One of 13 crystals that contain phosphorus is to be identified whose maximum zone-centre phonon frequency without LO shift comes to 399.1 cm⁻¹, within 20.0 cm⁻¹. The candidates are calculated in turn with revPBE in SIESTA. The mean nearest-neighbour distance of each candidate is known from earlier calculations and is listed in the following table.

```
candidate          mean nearest-neighbour distance (Å)
Al3As2P (P3m1)                                  2.4471
InP (zinc blende)                               2.6078
LaP (rock salt)                                 3.0475
GaBP2 (P-4m2)                                   2.1419
Al2PN (R3m)                                     2.0525
MgSnP2 (P3m1)                                   2.5380
InBP2 (P-4m2)                                   2.2102
K3P (P6_3/mmc)                                  3.3563
AlBP2 (P-4m2)                                   2.1411
InAgPCl (P3m1)                                  2.5361
AlP (zinc blende)                               2.3967
InP (wurtzite)                                  2.6090
SrHfP2 (R-3m)                                   2.7771
```

In earlier results for crystals that contain phosphorus, the mean nearest-neighbour distance and the maximum zone-centre phonon frequency without LO shift mostly move in opposite directions, a larger mean nearest-neighbour distance corresponding to a lower maximum zone-centre phonon frequency without LO shift. This trend directs the search.

The first calculation, for InP (zinc blende), yields a maximum zone-centre phonon frequency without LO shift of 284.0 cm⁻¹. The result falls short of the target. The next candidate is therefore AlP, whose mean nearest-neighbour distance is smaller at 2.3967 Å. Its result is 432.1 cm⁻¹. The last two results, connected by a straight line, point to a mean nearest-neighbour distance of about 2.4437 Å. The next candidate is therefore Al3As2P, whose mean nearest-neighbour distance of 2.4471 Å is closest. Its result is 420.5 cm⁻¹. Too high a result calls for a larger mean nearest-neighbour distance. The candidate InAgPCl, at 2.5361 Å, gives 312.6 cm⁻¹. The search ends without a match. Judging by the results so far and by the rule that guided the search, the wanted crystal should have a mean nearest-neighbour distance between 2.4471 Å and 2.5361 Å, yet none of the untried candidates falls in that interval. The closest result was that of Al3As2P, at 420.5 cm⁻¹.